## Tuning the volume per atom of Si3N4 (I-43d) through the strain along [111] under uniaxial stress

Which strain along [111] under uniaxial stress brings the volume per atom of Si3N4 (I-43d) to 9.62 Å³, give or take 0.01 Å³? Runs with r2SCAN in the unnamed code settle it. The available runs cover -2, -1, 0, +1 and +2 % and nothing in between.

The search opens at 0 %, where the result is 9.55 Å³.
The value so far is too low. Since stretching a crystal usually gives it more volume, the next setting to try is +1 %, which gives 9.61 Å³.
The value meets the target of 9.62 Å³ within the tolerance. The search is complete after two runs.